The question is at which pressure the mean nearest-neighbour distance of Rb2AgBiCl6 (P4/mmm) reaches 2.8184 Å, within 0.0080 Å. Calculations with PBE in SIESTA 5.4.2 answer it. No runs can be made at settings other than 0, 2, 4 and 8 GPa.

Run 1: 0 GPa. Result: 2.8663 Å. The current value is too high. It is known that pressure usually brings the atoms closer together. The next setting is chosen on that basis. The run uses 2 GPa. It gives 2.8201 Å. This lies within the tolerance. The search ends after two runs.